### The in-plane stress of LiCuBr2 (P-4m2) as a function of biaxial strain in the (001) plane

The aim was to find the biaxial strain in the (001) plane at which the in-plane stress of LiCuBr2 (P-4m2) came to 0.36 GPa, within 0.04 GPa. The runs used PBE+D3(BJ) in VASP. Only a fixed set of settings was available for the simulations: -1.5, -0.75, +0.75 and +1.5 %.

At +0.75 %, the starting point, the result was 0.19 GPa.

The value so far was too low. Since more stretching needs more tensile stress, the next run used +1.5 %, which gave 0.34 GPa.

With that, the target of 0.36 GPa was met, and the search stopped.